Which of these 12 crystals that contain aluminium has a band gap of 1.0 eV, within 0.1 eV? The band gap is calculated for one candidate at a time with PBEsol in SIESTA. Relaxation of the structures was done separately, with r2SCAN. The mean atomic mass of each candidate is known in advance and listed here.

```json
[
  {"candidate": "NbAlRhRu", "structure": "P4mm", "mean atomic mass (u)": 81},
  {"candidate": "ScAlO3", "structure": "R32", "mean atomic mass (u)": 24},
  {"candidate": "Al4SbP3", "structure": "Amm2", "mean atomic mass (u)": 40},
  {"candidate": "Al6Sb2As3P", "structure": "Pm", "mean atomic mass (u)": 55},
  {"candidate": "GaAlAs2", "structure": "P3m1", "mean atomic mass (u)": 62},
  {"candidate": "LaY2AlO6", "structure": "Pmn2_1", "mean atomic mass (u)": 44},
  {"candidate": "LaScAl2O6", "structure": "P-3m1", "mean atomic mass (u)": 33},
  {"candidate": "YSc3AlN5", "structure": "Imm2", "mean atomic mass (u)": 32},
  {"candidate": "AlGa2AsN2", "structure": "P3m1", "mean atomic mass (u)": 45},
  {"candidate": "Ga3AlAs4", "structure": "P3m1", "mean atomic mass (u)": 67},
  {"candidate": "TiAlWC", "structure": "P-6m2", "mean atomic mass (u)": 68},
  {"candidate": "Al3NiPtMo", "structure": "Amm2", "mean atomic mass (u)": 72}
]
```

For crystals that contain aluminium, the mean atomic mass and the band gap have mostly moved in opposite directions in earlier results. So we pick candidates with that in mind.

1. For LaScAl2O6, the first candidate, the calculation gives 3.4 eV.
2. Since the result is too high, we turn to GaAlAs2, which has a higher mean atomic mass (62 u). It gives 1.0 eV.

That matches 1.0 eV within the tolerance, so this is our crystal.